Crystals that contain sulfur selected by mean nearest-neighbour distance

Among 11 crystals that contain sulfur, one with a mean nearest-neighbour distance of 2.51 Å within 0.03 Å is sought. Candidates are calculated one after another using PBEsol in GPAW. Already known for all candidates is the mean atomic mass, shown in the table below.

| candidate | mean atomic mass (u) |
|---|---|
| ZnSO4 (F-43m) | 26.9 |
| Cd2Pb2TeSe2S (P4/mmm) | 119.6 |
| Sn4PbTe4S (I4/mmm) | 122.5 |
| Mg3ZnS2O2 (Cmmm) | 29.3 |
| Na6GeS (P-6m2) | 30.3 |
| ZnGeCS (Pmm2) | 45.5 |
| MgPb2SeS2 (P3m1) | 97.0 |
| Rb2Pd3S4 (Fmmm) | 68.7 |
| Ge4Te3S5 (Cm) | 69.5 |
| HfS (WC type) | 105.3 |
| LiGaS2 (P2_1) | 35.2 |

For crystals that contain sulfur, previous results show a larger mean nearest-neighbour distance in most cases where the mean atomic mass is higher. This relation directs the search.

For the first candidate, Mg3ZnS2O2, the calculation gives 2.24 Å. A result below the target calls for a crystal with a higher mean atomic mass. The next candidate, ZnGeCS (45.5 u), gives 2.07 Å. For ZnGeCS, the value departs from the target rather than approaching it. The mean atomic mass thus accounts for only part of the variation, and further candidates are needed. As the result falls short of the target, the next candidate has a higher mean atomic mass. This is Ge4Te3S5, at 69.5 u, which gives 2.51 Å. With its result inside the tolerance, this crystal is the one sought, and no further candidates are examined.